The strain along a shortest lattice vector under uniaxial stress is sought at which the band gap of Bi2Te2S (single layer) comes to 0.83 eV (tolerance 0.01 eV). Method: PBE in VASP 6.6.1. The calculations can be run at 0, +1.2, +2.4 and +3.6 % and at no other setting.

Start at 0 %, which gives 0.93 eV. With the extreme setting the value is too high, which leaves settings on one side only. +1.2 % comes next and gives 0.89 eV. Right direction, not far enough, so +2.4 % is next: 0.83 eV. The result is close enough to 0.83 eV, so the search is complete after three runs.